## A search among crystals that contain rubidium for a given Debye temperature

The task is to identify which of 12 crystals that contain rubidium has a Debye temperature within 10 K of 134 K, calculating the Debye temperature with PBEsol in VASP 6.6.1 for one candidate at a time.

Earlier calculations give the mean nearest-neighbour distance of each candidate, listed below.

| candidate | structure | mean nearest-neighbour distance (Å) |
|---|---|---|
| RbAg3Cl4 | Pm-3m | 2.8622 |
| RbBr | rock salt | 3.4238 |
| RbHf2AlO6 | P4/mmm | 2.0233 |
| Rb2BiAsO6 | Fm-3m | 2.1124 |
| Rb6Te2Se | Immm | 3.5174 |
| Rb2K2Br2O | I4/mmm | 2.8687 |
| Rb2PtH4 | I4/mmm | 2.0217 |
| CsRb3O4 | C2 | 2.1537 |
| CsRb5O6 | Imm2 | 2.1514 |
| Rb4IF3 | Pm-3m | 3.1906 |
| Cs3RbBr4 | Pm-3m | 3.5638 |
| Rb2IBrO6 | R3m | 2.0104 |

For crystals that contain rubidium, earlier results indicate that the Debye temperature is mostly lower where the mean nearest-neighbour distance is larger. The choice of candidates follows this trend. First, CsRb5O6 is calculated. Its Debye temperature is 186 K. Too high. Next is CsRb3O4, whose mean nearest-neighbour distance is larger at 2.1537 Å. Result: 176 K. Above target, so the search moves to RbAg3Cl4, with a larger mean nearest-neighbour distance (2.8622 Å), and obtains 171 K. To bring the value down, Rb4IF3 is chosen for its larger mean nearest-neighbour distance of 3.1906 Å. It yields 169 K. That is too high, so a crystal with a larger mean nearest-neighbour distance comes next: RbBr, with a mean nearest-neighbour distance of 3.4238 Å. It gives 138 K. The target of 134 K is reached with RbBr, at 138 K, after five runs.